Which strain along [001] under uniaxial stress brings the volume per atom of Si7C (P-43m) to 17.66 Å³, within 0.01 Å³? PBE calculations in GPAW are made at several settings to find out. The available settings are limited to 0, +1, +2 and +3 %.

Starting at 0 % gives a value of 17.59 Å³. It is known that stretching a crystal usually gives it more volume. The value so far being too low, +1 % was chosen next and gave 17.67 Å³. The target of 17.66 Å³ is met within the tolerance, and the search is complete.